Goal: find which of 9 crystals of the CsCl type has an electron–phonon coupling constant of 0.110, within 0.010. We calculate the electron–phonon coupling constant one candidate at a time with r2SCAN in the unnamed code.

From earlier calculations we already know the Drude plasma energy for every candidate. Here they are:

| candidate | Drude plasma energy (eV) |
|---|---|
| ScCd | 4.399 |
| AlRh | 4.980 |
| ScRu | 7.603 |
| AlIr | 4.330 |
| YRh | 4.518 |
| LuAu | 6.235 |
| MgSc | 4.529 |
| AlCo | 3.817 |
| NaSr | 4.734 |

The choice is guided by earlier results for crystals of the CsCl type, where a higher Drude plasma energy mostly came with a larger electron–phonon coupling constant.

AlCo goes first and gives 0.056. That falls short. Trying a higher Drude plasma energy with AlIr (4.330 eV) gives 0.098. Linear estimate: a Drude plasma energy of about 4.477 eV. The nearest remaining candidate is YRh at 4.518 eV, which gives 0.104. That settles it: this is the crystal we were looking for.